Screening crystals of space group I-4 for a target formation energy

Among 9 crystals of space group I-4, we look for a formation energy of -1.776 eV/atom, within 0.070 eV/atom, and run PBE in Quantum ESPRESSO on one candidate at a time. The following table collects the volume per atom of the candidates, taken from earlier calculations.

```
candidate   volume per atom (Å³)
GaInHgTe4                   35.8
Al4As3PO16                  16.7
Pd16SbPI2                   17.2
SiCO4                       10.8
AlPO4                       16.0
VBi2PO8                     12.6
VBi2SbO8                    13.7
VBi2AsO8                    13.1
In2CuAgSe4                  27.1
```

The search draws on earlier results for crystals of space group I-4, in which the formation energy is mostly higher where the volume per atom is larger.

In2CuAgSe4 comes first and gives -0.426 eV/atom.

Since the value lies above the target, we choose a smaller volume per atom and calculate VBi2SbO8 (13.7 Å³), which gives -1.585 eV/atom.

A linear estimate from the last two results suggests a volume per atom of about 11.5 Å³. Among those left, SiCO4 is closest with 10.8 Å³. Its result is -1.795 eV/atom.

This crystal meets -1.776 eV/atom, and the search concludes.